At which strain along [010] under uniaxial stress does the volume per atom of Sc5In3N8 (Pmm2) reach 12.19 Å³, within 0.01 Å³? We answer this with PBE calculations in VASP 6.6.1. The workflow accepts only 0, +0.8, +1.6 and +2.4 % as settings, so the answer has to come from this list.

Starting at 0 %, we obtain 12.11 Å³. So far the result is too low. We know that stretching a crystal usually gives it more volume, so the next run uses +1.6 % and gives 12.19 Å³. The result falls within the tolerance, and we stop after two runs.